# Screening crystals with the cubic perovskite structure by volume per atom

We have 10 crystals with the cubic perovskite structure and want one whose volume per atom is 10.7 Å³, give or take 1.0 Å³. We calculate the volume per atom for one candidate after another with PBEsol+D3(BJ) in GPAW. We start with what we have, the mean atomic mass of every candidate:

```json
[
  {"candidate": "CsPbCl3", "mean atomic mass (u)": 89.29},
  {"candidate": "BaTaO3", "mean atomic mass (u)": 73.26},
  {"candidate": "SrFeO3", "mean atomic mass (u)": 38.29},
  {"candidate": "PbZrO3", "mean atomic mass (u)": 69.28},
  {"candidate": "HfPbO3", "mean atomic mass (u)": 86.74},
  {"candidate": "CsPbBr3", "mean atomic mass (u)": 115.96},
  {"candidate": "CsSnI3", "mean atomic mass (u)": 126.46},
  {"candidate": "SrNbO3", "mean atomic mass (u)": 45.70},
  {"candidate": "BaPbO3", "mean atomic mass (u)": 78.51},
  {"candidate": "KAlO3", "mean atomic mass (u)": 22.82}
]
```

For crystals with the cubic perovskite structure, earlier results tell us something useful: when the mean atomic mass is higher, the volume per atom is mostly larger too. So we let the mean atomic mass steer the search.

We try CsSnI3 first and find 43.7 Å³. That lands too high. We choose SrNbO3, which has a lower mean atomic mass of 45.70 u, and get 12.7 Å³. If we draw a straight line through the last two points, the target sits near a mean atomic mass of 40.49 u. The closest remaining candidate is SrFeO3, at 38.29 u, and it gives 10.7 Å³. So this is the crystal we are looking for, and we stop after three runs.